The formation energy is to be -0.2841 eV/atom, within 0.0300 eV/atom, for one of 12 crystals that contain tungsten. Candidates are calculated singly with PBE+D3(BJ), using VASP.

For reference, earlier calculations provide the mean nearest-neighbour distance of every candidate:

```
candidate   structure  mean nearest-neighbour distance (Å)
Ta2WMoS8         Pmm2                                 2.43
ReWSn2S8         P3m1                                 2.50
WTeSe           P-6m2                                 2.63
NbW2S6             Cm                                 2.41
NbWO4              Cm                                 2.04
WAs2           I4/mmm                                 2.66
ReWS4             R3m                                 2.40
TiTaW2Se8        Pmm2                                 2.54
WMo3Se8          Imm2                                 2.53
ReWTe2S2         P3m1                                 2.51
HfW3Te2Se6       Pmm2                                 2.60
Ta2ReWS8         Pmm2                                 2.41
```

Earlier results for crystals that contain tungsten show that those with a larger mean nearest-neighbour distance mostly have a higher formation energy. This guides the choice.

The first candidate is ReWS4. Its formation energy comes out at -0.6478 eV/atom. Since the value falls short of the target, we choose a larger mean nearest-neighbour distance: ReWTe2S2 (2.51 Å), which gives -0.2695 eV/atom. This crystal therefore meets the requirement, which ends the search.